Using PBEsol+D3 in SIESTA 5.4.2, I calculate the ionisation energy of one candidate at a time, looking among 10 films that contain aluminium for a value of 6.399 eV within 0.060 eV. All calculations start from structures relaxed with PBEsol. For each candidate, the band gap is already known from earlier calculations:

\begin{tabular}{lrrr}
\hline
candidate & crystal structure & film & band gap (eV) \\
\hline
AlB2N3(100) & I-4m2 & 6.8 Å & 1.4 \\
NaLiAl2Se4(100) & C222\_1 & 9.1 Å & 1.2 \\
AlGa2As2P(11-20) & P3m1 & 4.0 Å & 1.8 \\
Al5As4P(010) & Cm & 8.0 Å & 1.1 \\
GaAlN2(11-20) & P3m1 & 4.7 Å & 1.6 \\
LiAlS2(11-20) & P3m1 & 11.3 Å & 2.3 \\
LiAlO2(001) & P4\_12\_12 & 7.8 Å & 3.8 \\
AlInO3(11-20) & R3c & 7.7 Å & 1.8 \\
Al4GaP5(11-20) & R3m & 7.7 Å & 1.2 \\
AlGaInSb3(100) & Imm2 & 4.4 Å & 1.0 \\
\hline
\end{tabular}

Guide for the choice: in earlier results for films that contain aluminium, crystals with a larger band gap have mostly had a higher ionisation energy.

Starting with AlGa2As2P(11-20), I obtain 5.423 eV.

Too low. I pick LiAlO2(001), with a larger band gap of 3.8 eV, and get 6.376 eV.

It matches the target of 6.399 eV, and I stop after two runs.